To see at which pressure TiTaMoC3 (P3m1) attains a mean nearest-neighbour distance of 2.167 Å, within 0.002 Å, we run a sequence of calculations with PBEsol in GPAW. It is worth stating the constraint explicitly: the only settings available for runs are 0, 4, 8, 12 and 16 GPa.

The first calculation is done at 0 GPa. It gives 2.172 Å. The value so far is too high. Since pressure usually brings the atoms closer together, the next setting should lie on the side this indicates, and so we take 8 GPa, which gives 2.154 Å. If we draw a straight line through the last two points, it meets the target near 2.2 GPa. We take 4 GPa, the closest setting we have, and obtain 2.163 Å. So the search stops short. The results for 0 GPa and 4 GPa, which are adjacent settings, bracket the target of 2.167 Å, but neither is close enough. Of the two, 4 GPa comes nearer, at 2.163 Å. Drawing a straight line between them, the target would be reached at about 2.2 GPa.